The task is to find, among 14 crystals that contain aluminium, a crystal with a minimum direct gap of 2.51 eV, to within 0.10 eV, calculating one candidate at a time with PBE in VASP.

The earlier calculations give us the mean nearest-neighbour distance of every candidate, as the table shows:

| candidate | structure | mean nearest-neighbour distance (Å) |
|---|---|---|
| LaMgAlO4 | I4mm | 1.8916 |
| Al3InN4 | Pm-3m | 2.1425 |
| Al5GaAsP5 | Cm | 2.3891 |
| YAlN2 | R3m | 2.0024 |
| TaAlFe2 | Heusler | 2.5575 |
| AlIn3N4 | P-43m | 2.0255 |
| Al5GaAs6 | P3m1 | 2.4818 |
| Al5Sb4As | I-4 | 2.5981 |
| Y2ScAlN4 | Pmm2 | 2.1029 |
| Sc4AlInSb6 | Cm | 2.8069 |
| Sc2AlGaSe6 | R3 | 2.6042 |
| Li2AlInI6 | Fm-3m | 3.1107 |
| Sc2AlN3 | R3 | 1.9981 |
| AlF3 | ReO3 type | 1.8199 |

For crystals that contain aluminium, earlier results show that the mean nearest-neighbour distance and the minimum direct gap mostly move in opposite directions, with a larger mean nearest-neighbour distance going along with a smaller minimum direct gap, and that guides the search.

The first candidate is AlF3, with a minimum direct gap of 8.24 eV.

The value lies above the target. A crystal with a larger mean nearest-neighbour distance should help, so Sc4AlInSb6 (2.8069 Å) is next, giving 0.89 eV.

Following a straight line through the last two results lands at a mean nearest-neighbour distance near 2.5894 Å. Al5Sb4As, at 2.5981 Å, is the nearest remaining match, and it gives 1.28 eV.

The linear estimate from the last two results is a mean nearest-neighbour distance of about 1.9396 Å. Of those left, LaMgAlO4 is nearest, with 1.8916 Å, and it comes out at 2.47 eV.

So the search stops here, since this crystal is the one we were after, found after four runs.